# WC (R3m): finding the biaxial strain in the (0001) plane that gives a wanted mean nearest-neighbour distance

At what biaxial strain in the (0001) plane does the mean nearest-neighbour distance of WC (R3m) reach 2.136 Å, within 0.001 Å? Calculations with LDA in GPAW were used to find out. Bear in mind that we can only look at -3.6, -2.4, -1.2 and 0 %, since those are the settings for which runs can be done here.

A first calculation at 0 % yields 2.159 Å. The value so far is too high. Since stretching a crystal usually moves its atoms apart, the next setting to try is −1.2 %, which gives 2.151 Å. A straight-line estimate through the last two runs lands at about −3.4 %. Since −3.6 % is the nearest available setting, that was run next, giving 2.136 Å. That is close enough to the target of 2.136 Å, and the search ends.